Adjustment of the mean nearest-neighbour distance of ZnSnO3 (R32) through the biaxial strain in the (0001) plane

Runs at different values of the biaxial strain in the (0001) plane were performed with PBEsol in VASP in order to bring the mean nearest-neighbour distance of ZnSnO3 (R32) to 2.051 Å, within 0.002 Å. Runs can be carried out at -2, -1, 0, +1 and +2 % and at no other settings.

A first run at -1 % gives 2.024 Å. Because stretching a crystal usually moves its atoms apart, and the current value is too low, the search was moved to 0 %. There, 2.033 Å was obtained. The last two runs define a straight line that meets the target near +2.0 %. The closest setting that can be used is +2 %, which gives 2.052 Å. The result therefore agrees with the target of 2.051 Å within the tolerance, so no further runs were made. In total, three runs were required.